**GaAlN2 (P3m1): setting the band gap with the strain along [0001] under uniaxial stress**

We want to find the strain along [0001] under uniaxial stress at which GaAlN2 (P3m1) has a band gap of 2.842 eV, give or take 0.010 eV. To find it, we run PBEsol calculations in VASP. The available settings are limited to 0, +1, +2 and +3 %.

The first calculation is done at +2 %. It comes out at 2.649 eV.

The result falls short of the target, but one point alone gives no direction. A second run at 0 % yields 2.839 eV.

The result is close enough to the target, so we are done after two runs.